We look for the biaxial strain in the (0001) plane that gives YSc3Al3N7 (R3m) a minimum direct gap of 1.516 eV, to within 0.020 eV, using PBEsol in VASP. The setup allows runs at 0, +1.2, +2.4 and +3.6 % and at no other settings.

First run at +3.6 %: 1.556 eV. At the extreme setting tried first, the value is too high, so only one direction is open. The next run takes +1.2 % and returns 1.346 eV.

The runs at +1.2 % and +3.6 % enclose the target. At +2.4 %, between the two, we obtain 1.457 eV. No setting meets the target. The neighbouring settings +2.4 % and +3.6 % bracket 1.516 eV, yet both miss the tolerance. +3.6 % comes closest at 1.556 eV, and linear interpolation puts the target near +3.1 %.